**Finding the pressure that gives MoTe2 (Fm-3m) a target density**

For MoTe2 (Fm-3m), the pressure is varied until the density reaches 8.97 g/cm³ within 0.02 g/cm³. Each run is a PBEsol calculation in the unnamed plane-wave code. Results are available for -2, -1, 0, 1.8, 4.2, 9, 10, 18, 30, 45 and 60 GPa, and nowhere in between.

First, at 0 GPa: 8.26 g/cm³.

So far the result is too low, and pressure raises the density. This points to 1.8 GPa as the next setting. It gives 8.40 g/cm³.

A linear estimate from the previous two runs gives about 9.1 GPa. Next comes 9 GPa, the nearest available setting, with 8.91 g/cm³.

A straight line through the last two runs reaches the target at about 9.8 GPa. The nearest available setting is 10 GPa, which gives 8.97 g/cm³.

Since this lies within the tolerance of the target, no further runs are needed.